### Finding the thickness of a film with (110) faces that gives BeS (zinc blende) the wanted electron affinity

What we want is the thickness of a film with (110) faces at which BeS (zinc blende) has an electron affinity of 3.679 eV, give or take 0.030 eV. To find it, we run PBE calculations in the unnamed plane-wave code. The runs available to us cover 5.2, 8.6, 12.1 and 15.5 Å, and nothing in between.

At 8.6 Å, the first calculation comes out at 3.818 eV. Higher than we want. A single run can't show the direction, so we take 5.2 Å next and get 4.308 eV. Going that way made it worse, so we switch to 12.1 Å, on the other side, and get 3.771 eV. Right direction, but not far enough yet. Next is 15.5 Å, further along, with 3.688 eV. So we are within the tolerance of the target and can stop here.

Below is every run from the steps above, kept in the order they happened.

| thickness (Å) | electron affinity (eV) |
|---|---|
| 8.6 | 3.818 |
| 5.2 | 4.308 |
| 12.1 | 3.771 |
| 15.5 | 3.688 |